The question is at which biaxial strain in the (001) plane the volume per atom of TiTaSi2Ge2 (F222) reaches 14.89 Å³, within 0.03 Å³. We answer it with MACE-MPA-0 calculations in MACE 0.3.16. For this question, only the settings -1.6, -0.8, 0, +0.8 and +1.6 % are open to us in the runs.

At 0 %, the first calculation gives 15.24 Å³. Known from physics: stretching a crystal usually gives it more volume. With the current value too high, the search moves to -0.8 % and obtains 15.06 Å³.

The last two runs, joined by a straight line, point to roughly -1.56 %. At -1.6 %, the nearest setting available, the result is 14.89 Å³. That is close enough to the target, and no further run is needed.

All of the runs discussed so far are gathered below, in the order in which they were made.

```
strain (%)  volume per atom (Å³)
0                          15.24
-0.8                       15.06
-1.6                       14.89
```